This search asks which of 11 crystals of space group Pmm2 has a longitudinal speed of sound of 6.04 km/s, within 0.09 km/s. We calculate the longitudinal speed of sound with PET-OMat-S in UPET, one candidate at a time.

From earlier calculations, the mean nearest-neighbour distance of every candidate is known:

| candidate | mean nearest-neighbour distance (Å) |
|---|---|
| TiAlNi6 | 2.501 |
| CdHgTeSe | 2.757 |
| MnCo2Ni4Pd | 2.507 |
| AgPtW2 | 2.753 |
| MgMnTeSe | 2.624 |
| Al4As3N | 2.203 |
| AlIn5As4P2 | 2.562 |
| Co3Ni2Ru3 | 2.518 |
| MoGeSnC | 2.191 |
| Ca2NbFeO6 | 2.023 |
| ZrHf2MoO8 | 2.094 |

This trend holds for crystals of space group Pmm2 in earlier results: as the mean nearest-neighbour distance gets larger, the longitudinal speed of sound mostly gets lower. It guides which candidate comes next. For TiAlNi6, the first candidate, the calculation yields 5.93 km/s. Since the value is too low, we move to a smaller mean nearest-neighbour distance and calculate MoGeSnC (2.191 Å), which yields 4.35 km/s. The rule of thumb fails for MoGeSnC, whose result moves away from the target. Other factors besides the mean nearest-neighbour distance matter. Since the value is too low, we move to a smaller mean nearest-neighbour distance and calculate Ca2NbFeO6 (2.023 Å), which yields 6.01 km/s. This is the crystal the search looks for, so the search stops.